This section determines the share of Ti replaced by Zr at which BaTiO3 (cubic perovskite) has a volume per atom of 12.6 Å³, to within 0.1 Å³, using PET-MAD-S 1.6+D3(BJ) calculations in UPET. Only a fixed set of settings could be run, namely 0, 25, 50, 75 and 100 %.

At 50 %, the first calculation yielded 13.6 Å³. Too high a value and no indication of direction led to a second run, at 0 %, which yielded 12.6 Å³. This falls within the tolerance, and the search was complete.